## Searching crystals of space group Cm that contain antimony for a target minimum direct gap

This record follows a search through 11 crystals of space group Cm that contain antimony for a minimum direct gap of 0.37 eV, within 0.03 eV. Each candidate is calculated in turn with LDA, using GPAW. All crystal structures were first relaxed with PBEsol, and the calculations were then done on those structures. The table below gives the mean atomic mass of every candidate, which is known beforehand.

| candidate | mean atomic mass (u) |
|---|---|
| Al2GaSb2As | 73.69 |
| AlSbN2 | 44.19 |
| Ga5Sb2AsP2 | 72.90 |
| InAlSb2 | 96.33 |
| Al12BiSb4AsP6 | 53.36 |
| B3SbAsP | 43.35 |
| Ga4SbP3 | 61.70 |
| Al3SbAsP | 51.43 |
| Al3GaSb4 | 79.71 |
| Bi3SbTe4Se2 | 141.70 |
| GaSb2N3 | 59.21 |

For crystals of space group Cm that contain antimony, earlier results suggest that a higher mean atomic mass usually comes with a smaller minimum direct gap, and the search follows this. First we calculate B3SbAsP, which gives 1.05 eV. The value is too high, which points to a higher mean atomic mass. The next choice, InAlSb2 at 96.33 u, yields 0.35 eV. This crystal meets the target of 0.37 eV, and the search stops after two runs.